This experiment searches 11 films with (11-20) faces for a surface energy of 0.95 J/m², allowing 0.05 J/m² either way. Each candidate is calculated separately with r2SCAN, using VASP 6.6.1. Earlier calculations give the mean nearest-neighbour distance for every candidate, as the following table shows.

| candidate | crystal structure | film | mean nearest-neighbour distance (Å) |
|---|---|---|---|
| AuPt(11-20) | WC type | 7.0 Å | 2.664 |
| MgGeN2(11-20) | R3m | 4.8 Å | 1.835 |
| SnPb4Te5(11-20) | R-3m | 9.1 Å | 3.038 |
| Ga2PN(11-20) | R3m | 7.0 Å | 2.010 |
| In2TeSe(11-20) | R-3m | 6.4 Å | 2.899 |
| ZnSiN2(11-20) | P3m1 | 6.1 Å | 1.747 |
| Ga4CdAs4S(11-20) | R3m | 8.0 Å | 2.409 |
| B2PN(11-20) | R3m | 4.3 Å | 1.612 |
| CdZnS2(11-20) | R3m | 5.9 Å | 2.334 |
| Al2Cu(11-20) | CdI2 type | 4.3 Å | 2.522 |
| ScAlN2(11-20) | R3m | 9.8 Å | 1.913 |

Among films with (11-20) faces, a larger mean nearest-neighbour distance has mostly gone together with a lower surface energy in earlier results. The search uses this as a guide.

Candidate 1 is AuPt(11-20), giving 1.46 J/m². Because the last result exceeds the target, SnPb4Te5(11-20) is taken next for its larger mean nearest-neighbour distance of 3.038 Å. Its result is 0.26 J/m². Assuming a linear relation through the last two results, the target corresponds to a mean nearest-neighbour distance of about 2.823 Å. The remaining candidate closest to this is In2TeSe(11-20), with a mean nearest-neighbour distance of 2.899 Å, and it yields 0.32 J/m². The search ends here without a match. From the results so far and the rule that guided the search, the wanted crystal should have a mean nearest-neighbour distance between 2.664 Å and 2.899 Å, but none of the untried candidates falls in that range. The closest result was that of AuPt(11-20), with 1.46 J/m².